The aim is to find the share of Hf replaced by Zr at which HfS2 (CdI2 type) has a mean nearest-neighbour distance of 2.544 Å, to within 0.002 Å. Runs are made with SCAN+rVV10 in VASP. The calculations are limited to 0, 25, 50, 75 and 100 %, and no other settings are possible.

We start at 25 % and obtain 2.533 Å.
This is too low, and one run does not show which way to go, so a second run is made at 75 %. It gives 2.544 Å.
The result falls within the tolerance. No further runs are needed.